### Pressure and the lattice parameter c of AlB3As2N6 (P3m1)

We seek the pressure at which AlB3As2N6 (P3m1) has a lattice parameter c of 20.152 Å, within 0.080 Å. The answer comes from GFN1-xTB calculations in tblite. The available settings are 0, 1, 2 and 4 GPa. No others can be used.

The first run, at 1 GPa, gives 20.608 Å. The value so far is too high. It is known that pressure usually shortens the lattice parameters. The next run therefore used 2 GPa and gave 20.178 Å. This is close enough to the target of 20.152 Å. The search stops here.